A search of crystals of space group C2/m for a target Young's modulus

In this example we ask which of 12 crystals of space group C2/m has a Young's modulus of 237.91 GPa, within 20.00 GPa. The Young's modulus is calculated for one candidate at a time, using PET-OMat-S in UPET 0.3.1. The following table gives the volume per atom for every candidate. These values were obtained in earlier calculations.

```
candidate     volume per atom (Å³)
LaMn2Ir2As12                 18.22
Na7Ag2P3                     37.29
Co5Si3Ge2                    11.55
Mn2FeCo5                     11.48
SiSn                         27.63
SrHfC4                       13.91
HfMo2N3                      10.71
TiNb4CN4                     10.89
LaY3Al8                      20.91
In2Ag3Bi2                    24.80
Al5Co2Ir3                    12.98
Ta4WMo3N8                    10.48
```

Earlier results for crystals of space group C2/m show that those with a larger volume per atom mostly have a lower Young's modulus. We use this trend to guide our choice.

To begin with, we calculate SiSn and find a Young's modulus of 84.95 GPa. This is too low, so we next choose a crystal with a smaller volume per atom: LaMn2Ir2As12, whose volume per atom is 18.22 Å³. It gives 225.72 GPa. With this result we have found the crystal we were looking for, and no further candidates need to be examined.